Target: a volume per atom of 11.20 Å³ for Ta2NbN3 (P3), within 0.01 Å³. Parameter: strain along [11-20] under uniaxial stress. Method: PBEsol in VASP. Permitted settings for the runs: -2.4, -1.6, -0.8 and 0 %.

At 0 %, the calculated value is 11.24 Å³.

The last value is too high. Because stretching a crystal usually gives it more volume, the search moves to -0.8 %. The result there is 11.20 Å³.

This is within the tolerance, and the search ends.